We looked for a crystal with a density of states near the Fermi level of 0.802 states/eV per atom, give or take 0.030 states/eV per atom, among 10 films that contain molybdenum. Candidates were calculated one by one with PBE in VASP 6.6.1.

Earlier calculations give the mean nearest-neighbour distance of each candidate, listed below.

```
candidate        crystal structure                     film  mean nearest-neighbour distance (Å)
TaWMo(010)                    Fmm2                    6.9 Å                                 2.74
TiMo2N3(11-20)                   –   9 Å, Ti at the surface                                 2.10
MoN(11-20)                 WC type                    5.7 Å                                 2.09
Mo2AsP(100)                 Pmn2_1                    8.3 Å                                 2.42
V3Mo2B10(11-20)                  –   8 Å, Mo at the surface                                 1.89
CoNiMo2(110)                  Pmmm                    6.5 Å                                 2.56
W2MoSi6(110)                  Fmmm                    3.9 Å                                 2.39
WMoSi4(100)                   Cmmm                    4.6 Å                                 2.53
W7Mo2(001)                       –  14 Å, Mo at the surface                                 2.71
TiMo(001)                   P2_1/m                   15.2 Å                                 2.59
```

Since earlier results for films that contain molybdenum show a larger mean nearest-neighbour distance mostly going with a higher density of states near the Fermi level, the search follows that pattern when choosing candidates. We start with TiMo2N3(11-20), which gives 0.453 states/eV per atom. Since that is too low, we pick W2MoSi6(110), whose mean nearest-neighbour distance is larger at 2.39 Å. Its result is 0.578 states/eV per atom. Too low. We move to a larger mean nearest-neighbour distance and try TiMo(001) (2.59 Å), which gives 1.299 states/eV per atom. From the last two results, a straight line suggests a mean nearest-neighbour distance of roughly 2.45 Å. We try Mo2AsP(100) (2.42 Å), the nearest remaining, and get 0.785 states/eV per atom. So this is the crystal we were looking for.